Candidates from 13 crystals of three elements are calculated one by one with rev-vdW-DF2 in CP2K until one has a density of 3.11 g/cm³ within 0.20 g/cm³.

The table gives the known mean atomic mass of each candidate.

| candidate | structure | mean atomic mass (u) |
|---|---|---|
| SrCN2 | R-3m | 31.9 |
| ScPd2Sn | Heusler | 94.1 |
| SnSeS | Pm | 76.6 |
| KSnAs | P6_3mc | 77.6 |
| SrSnO3 | cubic perovskite | 50.9 |
| CaSb2O6 | P-31m | 42.2 |
| Sc3GaSi | Pm-3m | 46.5 |
| Cd3Se2S | Immm | 87.9 |
| NbMoTe4 | Cm | 116.5 |
| In2TeSe | P3m1 | 109.1 |
| SrPd2As2 | I4/mmm | 90.1 |
| W2SeS3 | P3m1 | 90.5 |
| AlAuN2 | R3m | 63.0 |

Since earlier results for crystals of three elements show that a higher mean atomic mass mostly goes with a higher density, the choice follows this trend. The first candidate, ScPd2Sn, gives 8.72 g/cm³. The value exceeds the target, so SrCN2, with a lower mean atomic mass of 31.9 u, comes next and gives 3.04 g/cm³. This result is within tolerance of the target, so this is the crystal sought.